Using UPET at the PET-OMAD-S level, I search for the share of B replaced by Ga that brings the maximum zone-centre vibration frequency of BP (zinc blende) to 574.57 cm⁻¹, with a tolerance of 20.00 cm⁻¹. I could only run calculations at 0, 25, 50, 75 and 100 %, so the answer is restricted to these settings.

My first run, at 25 %, gives 700.57 cm⁻¹. This is too high, and a single run does not show which direction to take, so I run a second calculation at 75 %. It gives 580.17 cm⁻¹. This matches the target of 574.57 cm⁻¹ within the tolerance, so I stopped the search after two runs.